We now use SIESTA and WC to find out at what strain along [010] under uniaxial stress the mean nearest-neighbour distance of TiTa3Si8 (C222) comes to 2.52 Å, allowing a tolerance of 0.01 Å. Runs are possible at -2.4, -1.2, 0, +1.2 and +2.4 %, and at no other settings in between or beyond these.

Our first calculation is at 0 %. The result is 2.54 Å. At the moment the value is too high. It helps to recall that stretching a crystal usually moves its atoms apart. Following this, we choose -1.2 %, and the result is 2.52 Å. This is near enough to 2.52 Å, so we stop after two runs.